### Finding the pressure at which In3Pd3Sn2 (R3m) reaches a target volume per atom

We look for the pressure that brings the volume per atom of In3Pd3Sn2 (R3m) to 21.5 Å³ (tolerance 0.1 Å³), using PBE in VASP. Runs are possible only at 0, 2, 4 and 6 GPa.

The first try uses 0 GPa and yields 22.7 Å³. With the value too high, the search turns to 2 GPa, because pressure lowers the volume per atom. The run gives 21.9 Å³. The change points the right way but falls short. We continue to 6 GPa and get 20.7 Å³. A linear estimate places the target at about 3.3 GPa. Since 4 GPa is the nearest available setting, the next run uses it and gives 21.3 Å³. 2 GPa and 4 GPa sit next to each other in the list of settings. Their results enclose 21.5 Å³, but each misses it by more than the tolerance. The search stops here with 4 GPa as the closest, at 21.3 Å³. A straight line between the two points crosses the target near 3.3 GPa.